### Screening crystals that contain germanium for a specified mean nearest-neighbour distance

Candidates: 12 crystals that contain germanium. Target: a mean nearest-neighbour distance of 2.37 Å, within 0.03 Å. Method PBEsol, code CP2K, one candidate per run. Each candidate's mean atomic mass is available in advance, as listed here.

```
candidate     structure  mean atomic mass (u)
Li2MoGeO6           R-3                    28
Ta3Ge5             Pmmm                   113
Si9Ge2Sn             Cm                    43
Si2GeN4          P2_1/m                    26
SiGe11             P3m1                    69
VGe2             P6_222                    65
Ge7Sn8C           F-43m                    92
Li2GeSe3             Cm                    54
Ca3GeO            Pm-3m                    42
PtSiGe     half-Heusler                    99
AlNi4Ge3          Im-3m                    60
Ti2GePbO6          P4mm                    47
```

In earlier results for crystals that contain germanium, the mean nearest-neighbour distance is mostly larger when the mean atomic mass is higher. This is used to choose the next candidate. For SiGe11, the first candidate, the mean nearest-neighbour distance comes out as 2.47 Å. The result exceeds the target. Next is a crystal with a lower mean atomic mass, VGe2 (65 u), which gives 2.61 Å. VGe2 does not follow the rule of thumb: its result moved away from the target. Other factors besides mean atomic mass play a part. Since the value is above the target, a candidate with a lower mean atomic mass follows: Si9Ge2Sn, at 43 u. Result: 2.39 Å. It matches the target of 2.37 Å. Search complete after three runs.